**Tuning the mean nearest-neighbour distance of NiSn (Pnma) through the strain along [001] under uniaxial stress**

The aim of this part of the work was to locate the strain along [001] under uniaxial stress for which the mean nearest-neighbour distance of NiSn (Pnma) equals 2.523 Å within a tolerance of 0.001 Å. The calculations were carried out with PBEsol in the unnamed code. Since runs are possible only at -2.25, -1.5, -0.75 and 0 %, the answer is restricted to these values.

The search started from −1.5 %, which gives a value of 2.529 Å.
This value is too high, and since a single run does not show in which direction to proceed, a second calculation was performed at −2.25 %, giving 2.533 Å.
Since the change went the wrong way, the following run was placed on the opposite side, at −0.75 %. It gives 2.526 Å.
A straight line through the last two results reaches the target at about −0.11 %. The nearest available setting is 0 %, which gives 2.523 Å.
The calculation at 0 % gives 2.523 Å, which satisfies the target of 2.523 Å. In total, four runs were needed.